Screening crystals of space group R3m that contain hydrogen for a target formation energy

The workflow calculates the formation energy of 10 crystals of space group R3m that contain hydrogen, one at a time. It stops when a result lies within 0.06 eV/atom of 0.53 eV/atom. The calculations use PET-MAD-S 1.6 in UPET.

The table below gives the known volume per atom of each candidate. The values are taken from earlier calculations.

```
candidate  volume per atom (Å³)
BaPH                       24.5
Ba2HF3                     19.9
LiCuHBr                    16.7
Li2HN                       8.3
YZrHCl                     19.5
BaAsH                      26.0
Hg2PH                      20.5
BaSbH                      30.3
Cu2HN                       9.5
Ag2HN                      13.2
```

Earlier results cover crystals of space group R3m that contain hydrogen. They show that a larger volume per atom mostly comes with a lower formation energy. The workflow uses this to pick candidates. Candidate one is BaPH. It yields −0.91 eV/atom. The target is higher than this result. The next choice is LiCuHBr, whose volume per atom is smaller, at 16.7 Å³. It gives −0.54 eV/atom. Since the value is too low, the next crystal needs a smaller volume per atom. Cu2HN has a volume per atom of 9.5 Å³. Its calculated value is 0.55 eV/atom. This crystal is the one that was looked for. The search ends here.